### Finding the biaxial strain in the (001) plane that gives La3Si2N3O4 (Immm) a chosen volume per atom

What biaxial strain in the (001) plane brings the volume per atom of La3Si2N3O4 (Immm) to 12.05 Å³? We accept anything within 0.01 Å³ and find it with PBE calculations in VASP. The list of possible settings is short: 0, +0.75, +1.5 and +2.25 %. Nothing outside that list can be run.

We begin at +0.75 %, which gives 12.13 Å³. The result is too high. It helps to recall that stretching a crystal usually gives it more volume. Following that, we try 0 %, which gives 12.05 Å³. This is close enough to 12.05 Å³, and we can stop after two runs.